This search looks for the pressure at which the mean nearest-neighbour distance of Ir (fcc) equals 2.7262 Å within 0.0010 Å. Each run is a PBE calculation in Quantum ESPRESSO 7.5. Only the following settings can be used for a run: 0, 4, 8 and 12 GPa.

The run at 0 GPa comes first and gives 2.7358 Å. At this point the result was too high. It is known that pressure usually brings the atoms closer together, so the next run used 4 GPa and gave 2.7256 Å. With that, the target is met and no further runs are needed.